This record follows a search through 13 crystals of space group R-3m that contain mercury for a density of states near the Fermi level of 0.73 states/eV per atom, within 0.02 states/eV per atom. Each candidate is calculated in turn with r2SCAN, using the unnamed plane-wave code. The table below lists the mean nearest-neighbour distance of each candidate, taken from earlier calculations.

| candidate | mean nearest-neighbour distance (Å) |
|---|---|
| Hg2PBr | 2.8047 |
| Cd3HgSe4 | 2.8444 |
| Y4GaAgHg2 | 3.1383 |
| Mn2HgIr4Ge | 2.5720 |
| Hg2BiBr | 3.0680 |
| Y4InAgHg2 | 3.1481 |
| Hg2AsBr | 2.8716 |
| Y4CdAgHg2 | 3.1574 |
| Ac4LiHgGe2 | 3.3715 |
| Ac4MgHgGe2 | 3.4048 |
| Ac4CuHgGe2 | 3.3041 |
| HgAsSe2 | 2.8006 |
| Ac4CdHgGe2 | 3.4282 |

Earlier results for crystals of space group R-3m that contain mercury show that those with a larger mean nearest-neighbour distance mostly have a higher density of states near the Fermi level. This guides the choice of the next candidate.

First we calculate Ac4MgHgGe2, which gives 0.86 states/eV per atom. The result lies above the target, so the search moves to a smaller mean nearest-neighbour distance. Ac4CuHgGe2, at 3.3041 Å, gives 0.88 states/eV per atom. Ac4CuHgGe2 moves the result away from the target, against what its mean nearest-neighbour distance would suggest. The search continues with this in mind. Since the result exceeds the target, the next choice is Y4InAgHg2, whose mean nearest-neighbour distance of 3.1481 Å is smaller. It yields 0.75 states/eV per atom. This crystal is the one the search was for. It took three runs to find it.